# Finding the biaxial strain in its plane that gives BiSbTe3 (single layer) a chosen band gap

In this part I wanted to find out at which biaxial strain in its plane the band gap of BiSbTe3 (single layer) reaches 1.02 eV, within 0.02 eV. To answer this I ran calculations with r2SCAN+D4 in VASP 6.6.1. My calculations are limited to the settings -3, -1.5, 0, +1.5 and +3 %.

At −3 %, where I began, the value came out as 1.23 eV. I began with the extreme setting, but the value it gave was too high. All remaining settings lay on one side of it. With 0 % I obtained 1.02 eV. At 0 % I got 1.02 eV, which meets the target, so the search ended here after two runs.